We want the share of Ti replaced by Sn at which HfTi3O8 (Immm) has a volume per atom of 12.2 Å³, with a tolerance of 0.1 Å³. Each run is a PBE calculation in Quantum ESPRESSO. Only the following settings can be used in a run: 0, 33.3, 66.7 and 100 %.

We start at 33.3 %. The result is 11.7 Å³.

This is too low. One run does not show which direction to go, so a second run is made at 0 %. It gives 11.1 Å³.

The linear estimate from the last two runs is about 61 %. At 66.7 %, the nearest available setting, the result is 12.2 Å³.

With 12.2 Å³ at 66.7 %, the target of 12.2 Å³ is met.